The question is which of 12 crystals that contain antimony reaches a minimum direct gap of 3.0 eV within 0.1 eV. Each candidate gets its own PBEsol calculation in Quantum ESPRESSO.

The candidates and their mean atomic masses, which are already known:

| candidate | mean atomic mass (u) |
|---|---|
| B4Sb3P (P-43m) | 55 |
| Ga3SbO6 (R3) | 43 |
| AgSbF4 (Cmmm) | 51 |
| AlGaInSb3 (Cm) | 96 |
| Na3SbO4 (P-43n) | 32 |
| AgSbSe2 (P3m1) | 97 |
| Rb2TlSbCl6 (Fm-3m) | 71 |
| B5SbAs2P2 (R3m) | 39 |
| Li3SbO3 (I-43m) | 27 |
| Cs2Al2Sb2O7 (P-3m1) | 52 |
| Mg4SbNCl2 (I-4m2) | 38 |
| MgSiSbAs (I2_12_12_1) | 62 |

For crystals that contain antimony, earlier results suggest that the minimum direct gap is mostly smaller when the mean atomic mass is higher. I pick the next candidate with this in mind. The first candidate is Mg4SbNCl2, and its minimum direct gap comes out as 0.7 eV. That is too low, so I take a crystal with a lower mean atomic mass: Li3SbO3, with 27 u. It gives 3.0 eV. This is the crystal I was looking for.